# Finding the share of Ge replaced by Si that gives AlMoGe (P3_212) a chosen lattice parameter c

I want to find the share of Ge replaced by Si at which AlMoGe (P3_212) has a lattice parameter c of 6.678 Å, within 0.005 Å. For this I use r2SCAN in VASP. My calculations are limited to the following settings: 0, 33.3, 66.7 and 100 %.

I begin at 66.7 %, which gives 6.611 Å. The value is too low. With only one run I cannot yet tell in which direction to move, so I make a second run at 0 %, which gives 6.675 Å. This is near enough to 6.678 Å, and the search is finished.